### Search among crystals that contain tin for a given formation energy

Which of these 10 crystals that contain tin reaches a formation energy of -1.2051 eV/atom within 0.0900 eV/atom? Running them in turn with SevenNet-l3i5 in SevenNet. Mean nearest-neighbour distance of the candidates, from earlier calculations:

```
candidate             mean nearest-neighbour distance (Å)
SrAl2SnO6 (I-42m)                                   2.000
Ti4GeSnO12 (C222)                                   1.804
SiSn3O8 (P3m1)                                      1.795
ZnSnSbP (I2_12_12_1)                                2.528
GaNi6Sn (P-6m2)                                     2.528
Mg3HfSn2O9 (P4/mmm)                                 2.178
BaRu2SnO6 (P4/mmm)                                  2.155
Ga2SnO4 (Ama2)                                      1.899
TiSiSn2O8 (I-4m2)                                   1.794
Ag2Au6Sn (Imm2)                                     2.938
```

For crystals that contain tin, a larger mean nearest-neighbour distance mostly goes with a higher formation energy. That is from earlier results. We use it to pick the next candidate.

ZnSnSbP first. Result: -0.1297 eV/atom.

The value is too high. With a smaller mean nearest-neighbour distance of 2.155 Å, BaRu2SnO6 is next and gives -1.2600 eV/atom.

This is the crystal we were looking for. The search ends.